To find which of 10 crystals of space group P-43m has a bulk modulus of 75.79 GPa within 0.90 GPa, I calculated the candidates one by one with PBEsol in SIESTA. For reference, the candidates and their formation energy, known from earlier calculations, are:

```
candidate   formation energy (eV/atom)
Li4Zn4Sb3P                     -0.3280
NaLi4Ag3S4                     -0.8702
In4SbAs3                       -0.1549
Zn4TeSe3                       -0.4934
Mg3Cd5Si4                       0.0549
Si3Sn5                          0.1305
Si5Sn3                          0.1338
Cu3PSe4                         0.0118
NbAu3Se4                       -0.1745
Ge7C                            0.3123
```

I picked the next candidate using a trend seen in earlier results for crystals of space group P-43m, where those with a higher formation energy mostly also have a higher bulk modulus.

For the first candidate, Si3Sn5, the calculation gives 55.47 GPa.

The value is below the target. Moving to a higher formation energy, I calculated Ge7C, whose formation energy is 0.3123 eV/atom, and found 74.96 GPa.

The search therefore ends here, with this crystal as the one sought.